# Adjusting the shear strain between [001] and [010] to set the band gap of AlGaIn4P6 (Cm)

The question was at which shear strain between [001] and [010] the band gap of AlGaIn4P6 (Cm) would reach 1.47 eV, within 0.01 eV. Calculations with r2SCAN+D3(BJ) in the unnamed code were used to answer it. Only the settings 0, +1.12, +2.25 and +3.38 % were open to calculation.

At 0 %, the first calculation yielded 1.50 eV.

The first run used the extreme setting at one end of the available range, and its value was already too high. Only settings on one side of it could therefore bring the value down, and the next run used +1.12 %, which gave 1.47 eV. The result was therefore close enough to the target of 1.47 eV, and no further runs were made.